The question is at which biaxial strain in the (010) plane the volume per atom of MgAl2S4 (Pnma) reaches 19.358 Å³, to within 0.030 Å³. Calculations with UPET 0.3.1 at the PET-OMat-S+D3(BJ) level are used to answer it. Calculations are, however, available only at 0, +0.75, +1.5 and +2.25 %, so the answer must be drawn from these settings alone.

A first calculation at 0 % produces 18.759 Å³. +1.5 % is the setting taken next. The reasoning is straightforward: the value is at present too low, and stretching a crystal usually gives it more volume. At +1.5 % the calculation gives 19.141 Å³.

Drawing a straight line through the two most recent results, one expects the target at roughly +2.35 %. At +2.25 %, the nearest available setting, the value is 19.340 Å³. With the target met to within the tolerance, nothing further is required.

All the runs discussed in this section are collected below, in order of execution.

```
strain (%),volume per atom (Å³)
0,18.759
1.5,19.141
2.25,19.340
```